It is to be determined at which biaxial strain in the (001) plane a volume per atom of 11.313 Å³ ± 0.010 Å³ is obtained for ZrHfO4 (P-4m2). SevenNet-0+D3(BJ) calculations are run in SevenNet 0.13.0 for this. Runs may be carried out at 0, +0.5, +1 and +1.5 %, and at no other settings.

First, +1.5 % is tried. This gives 11.489 Å³.

It is known that stretching a crystal usually gives it more volume. With the current value too high, the search was therefore moved to +0.5 %, which gave 11.316 Å³. This result is accepted, as it falls within the tolerance of the target. The search required two runs.